## Finding the biaxial strain in the (010) plane at which SiSn (Cm) reaches a given in-plane stress

For SiSn (Cm), an in-plane stress of -2.42 GPa is wanted, with a tolerance of 0.20 GPa. The biaxial strain in the (010) plane is changed from run to run, and the in-plane stress is calculated each time with PBE in CP2K. Runs are restricted to a fixed set of settings, namely -2, -1, +1 and +2 %.

The first run is made at +2 %, and a value of 2.08 GPa is obtained. So far the result is too high. It is known that more stretching needs more tensile stress. Accordingly, +1 % is tried next, and 1.09 GPa is obtained. If a straight line is drawn through the last two results, the target is reached at about -2.5 %. The run is made at the nearest available setting, -2 %, and gives -2.37 GPa. The target is therefore met within the tolerance, and the search ends here after three runs.